We look for the biaxial strain in the (001) plane that brings the minimum optical phonon frequency of GaAs (zinc blende) to 295.5 cm⁻¹ (tolerance 1.0 cm⁻¹), calculating with bond-order in LAMMPS. The calculations can be run at -3, -1.5, +1.5 and +3 % and at no other settings.

At -1.5 %, the calculation gives 310.1 cm⁻¹. That is too high, and one run does not show which way to go, so a second run is made at +1.5 %. It gives 299.0 cm⁻¹. A linear estimate from the last two points puts the target near +2.4 %. We run at +3 %, the closest setting, and get 292.6 cm⁻¹. No setting reaches the target. +1.5 % and +3 % are neighbouring settings whose results bracket 295.5 cm⁻¹, but neither lies within the tolerance. The closer one is +3 %, with 292.6 cm⁻¹. A straight line between the two results reaches the target at about +2.3 %.